Target: a volume per atom of 10.93 Å³ for Zr2HfTiN4 (Pmm2), within 0.03 Å³. The setting varied is biaxial strain in the (001) plane, and each run uses PBEsol in Quantum ESPRESSO. Only the following settings can be calculated: -2, -1, 0, +1 and +2 %.

At 0 %, the first result is 11.10 Å³.

-1 % is chosen next because the value is too high and stretching a crystal usually gives it more volume. It gives 10.94 Å³. That meets the target of 10.93 Å³ within the tolerance, and the search stops after two runs.